Matching a wanted maximum zone-centre phonon frequency without LO shift within crystals that contain sodium

Using PBE in VASP, we calculate the maximum zone-centre phonon frequency without LO shift of 9 crystals that contain sodium one after the other until one of them comes within 30 cm⁻¹ of 858 cm⁻¹.

We start from the known mean atomic mass of each candidate, listed here.

| candidate | mean atomic mass (u) |
|---|---|
| NaLiBrCl (R3m) | 36.3 |
| NaAuTe (P6_3/mmc) | 115.9 |
| NaRuO2 (R-3m) | 39.0 |
| Na4GeCS6 (Cm) | 30.7 |
| Na2SnCl6 (Fm-3m) | 41.9 |
| NaSc2HgTe4 (P4/mmm) | 103.0 |
| NaSbSeS (R3m) | 63.9 |
| Na2F (CdI2 type) | 21.7 |
| Na2CrInO4 (C2/m) | 34.6 |

In crystals that contain sodium, as earlier results show, the maximum zone-centre phonon frequency without LO shift mostly decreases as the mean atomic mass becomes higher. This served as our guide in the search. Our first candidate, NaSc2HgTe4, gives a maximum zone-centre phonon frequency without LO shift of 210 cm⁻¹. The last result falls short, so we go to NaLiBrCl, where the mean atomic mass is lower (36.3 u). The calculation gives 289 cm⁻¹. Since the value is too low, the next choice is Na4GeCS6, with a lower mean atomic mass of 30.7 u. Its result is 931 cm⁻¹. To bring the value down, we take Na2CrInO4, which has a higher mean atomic mass (34.6 u). This gives 504 cm⁻¹. The search is stopped at this point. Taken together, the results and the search rule place the mean atomic mass of the wanted crystal between 30.7 u and 34.6 u, with 858 cm⁻¹ as the aim. No untried candidate has a mean atomic mass inside that interval. The nearest value we obtained was 931 cm⁻¹, for Na4GeCS6.